The question is which of 10 crystals of space group C2 has a band gap within 0.20 eV of 2.06 eV. Calculations with LAK in VASP are made for one candidate after another. Before these calculations, all structures were relaxed with PBE. The candidates and their known mean atomic masses are listed below.

| candidate | mean atomic mass (u) |
|---|---|
| Sn3Pb2C5 | 83.1 |
| Zn2CdO3 | 48.5 |
| SiGe3O8 | 31.2 |
| AlGa2P3O12 | 25.1 |
| SnSiO4 | 35.1 |
| Ti3Ge3S2O2 | 45.8 |
| Si3Pb2C5 | 55.9 |
| Ge3Pb2C5 | 69.2 |
| GaInAs2 | 83.6 |
| Mg2Ge2AsP3 | 45.2 |

Among crystals of space group C2, a higher mean atomic mass mostly goes with a smaller band gap, as earlier results show. The search uses this to choose the next candidate. The search starts with GaInAs2, which gives 0.58 eV. Being below the target, this calls for a candidate with a lower mean atomic mass. Ge3Pb2C5, at 69.2 u, gives 1.36 eV. Line through the last two results: mean atomic mass ≈ 56.3 u. Nearest candidate left is Si3Pb2C5 at 55.9 u. It gives 2.19 eV. The target was 2.06 eV, and this result lies within the tolerance. This crystal is therefore the one that was sought.